Here the question is which of 12 crystals of four elements gives an effective electron mass of 0.468 mₑ. A deviation of 0.040 mₑ is allowed. The effective electron mass is calculated candidate by candidate, using r2SCAN in the unnamed plane-wave code.

Each candidate's band gap comes from an earlier calculation. The table gathers these values.

| candidate | band gap (eV) |
|---|---|
| ZnBeTeSe (P3m1) | 1.843 |
| Al4As2PN (Cm) | 0.490 |
| TiZn2PbO6 (R3) | 2.115 |
| Sc2Al2InN5 (C2/m) | 2.210 |
| ScInW2O8 (P-3m1) | 3.571 |
| Ga4In4As7P (Pm) | 0.433 |
| LiCSN (R3m) | 4.770 |
| SrHf2PbO6 (Imm2) | 3.979 |
| MgPb2SeS2 (P-3m1) | 0.626 |
| BaSrZr2O6 (Imm2) | 4.038 |
| Na2MgC2O6 (R-3) | 5.281 |
| CaSn2PbO6 (P4/mmm) | 2.449 |

For crystals of four elements, earlier results link two properties. When the band gap is larger, the effective electron mass is mostly larger. The search follows this trend.

First comes ScInW2O8. Its result is 1.218 mₑ. Too high. The next candidate needs a smaller band gap. That is MgPb2SeS2, at 0.626 eV. Its result is 0.285 mₑ. The result is below the target. A crystal with a larger band gap is needed. TiZn2PbO6 has a band gap of 2.115 eV, and it gives 0.445 mₑ. That is close enough to 0.468 mₑ. So this crystal is the answer. It took three runs.